**Finding the biaxial strain in its plane that gives Bi2Te2Se (single layer) a chosen band gap**

The task is to find the biaxial strain in its plane at which the band gap of Bi2Te2Se (single layer) reaches 0.709 eV, within 0.009 eV. We answer this with PBEsol calculations in VASP. Calculations are available only at the following settings: 0, +0.8, +1.6 and +2.4 %.

We start at 0 % and obtain 0.820 eV. The first run used the setting at one end of the available range, and its result was too high. That leaves only the settings on one side, so the workflow moves on to +1.6 %, which gives 0.707 eV. With that, the target is reached within the tolerance and the workflow stops. Exactly 0.709 eV would correspond to about +1.572 %, interpolated between the runs.